**Looking for the pressure that gives HfSnS4 (Cmmm) the wanted density**

Goal for HfSnS4 (Cmmm): find the pressure at which its density reaches 5.229 g/cm³, within 0.005 g/cm³. We calculate this with PBEsol in SIESTA 5.4.2. The available settings are limited to 0, 0.5, 1 and 1.5 GPa, and the answer must be sought among these.

Run 1 at 0 GPa gives 5.195 g/cm³. 0.5 GPa is the next setting to try, since the current value is too low and pressure raises the density. It comes out at 5.227 g/cm³. This falls within the tolerance of the target, and the search ends after two runs.